Target: a mean nearest-neighbour distance of 2.6858 Å (tolerance 0.0004 Å) for Hg3Te2S (P3m1), adjusted through the strain along [0001] under uniaxial stress. Method: PET-OMAD-S, UPET. Within this data set, the setting takes the values -0.75, 0, +0.75 and +1.5 % only.

A first run was made at −0.75 %. It gives 2.6778 Å.
Because stretching a crystal usually moves its atoms apart and the present value is too low, setting +0.75 % was taken next. It gave 2.6831 Å.
The last two results, connected by a straight line, meet the target at about +1.51 %. At +1.5 %, the closest available setting, the result is 2.6860 Å.
The result agrees with the target of 2.6858 Å within the tolerance, so no further runs were made.

The complete set of runs, in the order performed, is given in the following table.

```
strain (%)  mean nearest-neighbour distance (Å)
−0.75                                    2.6778
0.75                                     2.6831
1.5                                      2.6860
```